### Screening crystals that contain carbon for a given band gap

Which of 11 crystals that contain carbon has a band gap of 1.814 eV, within 0.100 eV? The band gap is calculated with PBEsol in GPAW, one candidate at a time. The crystal structures had been relaxed with r2SCAN before these calculations. Each candidate is listed below with its known mean atomic mass.

```
candidate   structure  mean atomic mass (u)
Hf3Ge2PbC2       Cmm2                113.99
SnPb3C2         P-3m1                127.39
SiGe4C5            Cm                 37.87
ReC2         P6_3/mmc                 70.08
CaAl2C2         P-3m1                 23.61
MgC2         P4_2/mnm                 16.11
CaC2         P4_2/mnm                 21.37
Ti3Si5C8          P-4                 23.76
CsCSN            Pnma                 47.75
Si2GeC5            Cm                 23.61
CaMgC4           Cmmm                 18.74
```

Earlier work on crystals that contain carbon shows a trend. A higher mean atomic mass mostly comes with a smaller band gap. The next candidate is chosen with this in mind.

The first candidate is CaAl2C2. Its band gap comes out at 0.708 eV. The result is too low. We turn to a lower mean atomic mass and choose MgC2 (16.11 u). It yields 2.642 eV. The last two results define a straight line. It meets the target at a mean atomic mass of about 19.32 u. CaMgC4, at 18.74 u, is nearest among those left. It yields 1.900 eV. This is the crystal that was looked for. The search took three runs.